We have 10 crystals that contain germanium, and we want the one whose bulk modulus comes to 72.47 GPa, give or take 4.00 GPa. Each candidate gets its own LDA calculation in GPAW. The table below lists the formation energy for each candidate, taken from earlier calculations.

| candidate | structure | formation energy (eV/atom) |
|---|---|---|
| MgZnGe2O6 | R3 | −2.214 |
| TiTaGe2 | Amm2 | −0.370 |
| PdGe2 | fluorite | −0.258 |
| BaScGeH | P-6m2 | −0.649 |
| GeTe | rock salt | −0.090 |
| ZrGe | rock salt | −0.841 |
| GeS | rock salt | −0.370 |
| Ge7C | P-43m | 0.306 |
| TiPdGe | half-Heusler | −0.693 |
| GeSe | rock salt | −0.248 |

Earlier results give a useful rule for crystals that contain germanium: where the formation energy is higher, the bulk modulus is mostly lower. We let this guide the choice.

1. Starting with GeTe, the bulk modulus is 60.41 GPa.
2. With the value below the target, GeSe is tried next for its lower formation energy of −0.248 eV/atom. The result is 71.65 GPa.

This one works: GeSe gives 71.65 GPa. That makes two runs altogether.